### Which of the crystals of space group P2/m has the mean nearest-neighbour distance we want?

In this exercise I search 9 crystals of space group P2/m for a mean nearest-neighbour distance of 2.8198 Å, within 0.0100 Å, calculating one candidate at a time with r2SCAN+rVV10 in the unnamed plane-wave code.

For each candidate I already have the mean atomic mass, shown in the table below.

| candidate | mean atomic mass (u) |
|---|---|
| ZrHf2TiS8 | 63 |
| Sb4Se3S3 | 82 |
| VSnSe4 | 81 |
| TaSnTe4 | 135 |
| CaMgCl4 | 34 |
| TiTaAg2 | 111 |
| SnSeS | 77 |
| GeSnI2Br2 | 101 |
| HfSnS4 | 71 |

For crystals of space group P2/m, a higher mean atomic mass has mostly gone with a larger mean nearest-neighbour distance in earlier results, and this guides my choice. I start with VSnSe4. The calculation gives 2.5624 Å. Since the value is too low, I move to TaSnTe4, whose mean atomic mass is higher at 135 u. The result is 2.8214 Å. It matches the target of 2.8198 Å within the tolerance, so this is the crystal I was looking for.